**Tuning the volume per atom of Al8Si3C3 (Cm) by biaxial strain in the (001) plane**

At which biaxial strain in the (001) plane does the volume per atom of Al8Si3C3 (Cm) come to 15.136 Å³, within 0.010 Å³? Calculations with PBEsol in VASP answer this. Runs are available only at the following settings: 0, +1, +2 and +3 %.

Starting at 0 %, the calculation gives 14.860 Å³. So far the result is too low. It is known that stretching a crystal usually gives it more volume, which points the search toward +1 %. That run gives 15.044 Å³. That moved in the right direction, though not far enough. The next run, at +3 %, gives 15.142 Å³. The result lies within the tolerance, and the search is finished.

For reference, here are all the runs described above, in the order they were carried out.

```
strain (%)  volume per atom (Å³)
0                         14.860
1                         15.044
3                         15.142
```